In this exercise we ask at which biaxial strain in the (111) plane the mean nearest-neighbour distance of HgSe (zinc blende) reaches 2.6974 Å, within 0.0020 Å. We answer the question with PBE calculations in the unnamed code. Only -2.4, -1.2, 0, +1.2 and +2.4 % are available as settings for the runs, and any answer must be chosen from among them.

We begin with a run at 0 %, which gives 2.7108 Å. Since the value is too high and stretching a crystal usually moves its atoms apart, there is no need to test settings on the other side. The next run, at -1.2 %, produces 2.6976 Å. Since the value now falls within the tolerance, no further runs are needed, and the search finishes after two runs.